Which of the films that contain sulfur had the ionisation energy we wanted

We had 12 films that contain sulfur and wanted one with an ionisation energy of 5.13 eV, give or take 0.06 eV. Each candidate took its own LDA calculation in CP2K 2026.2, one after the other. All the crystal structures had been relaxed beforehand with PBEsol, and those were the structures the calculations used. From earlier calculations we already had the band gap of each candidate, listed below.

| candidate | crystal structure | film | band gap (eV) |
|---|---|---|---|
| Ge5Te4S(010) | Cm | 8.2 Å | 0.651 |
| ZnS(10-10) | P6_3mc | 10.9 Å | 0.843 |
| Cd5TeS4(11-20) | R3m | 8.4 Å | 1.358 |
| LaSO(110) | Cmce | 10.7 Å | 1.647 |
| MnCdSeS(11-20) | R3m | 3.8 Å | 0.419 |
| Zn4SeS3(010) | Cm | 7.7 Å | 2.484 |
| PbS(11-20) | NiAs type | 12.2 Å | 0.458 |
| Zn5Te3S2(11-20) | R3m | 4.1 Å | 2.683 |
| MgCdSeS(11-20) | R3m | 6.2 Å | 2.056 |
| Zn2SeS(11-20) | R3m | 5.8 Å | 2.071 |
| Zn3Cd2Se2S3(11-20) | R3m | 6.0 Å | 2.033 |
| Sc2SeSO(11-20) | P6_3mc | 5.3 Å | 1.421 |

The choice was guided by earlier results for films that contain sulfur, where those with a larger band gap mostly also had a higher ionisation energy. The first candidate was MgCdSeS(11-20), and its ionisation energy came out as 5.98 eV. To bring the value down, the next pick had a smaller band gap. It was Cd5TeS4(11-20), whose band gap was 1.358 eV, and the result was 5.79 eV. With the result above the target, we chose Ge5Te4S(010), which had a smaller band gap at 0.651 eV, and got 4.86 eV. Going by a straight line through the two latest results, we wanted a band gap near 0.856 eV. That pointed to ZnS(10-10), with 0.843 eV, which gave 5.10 eV. So this was the crystal we had been looking for.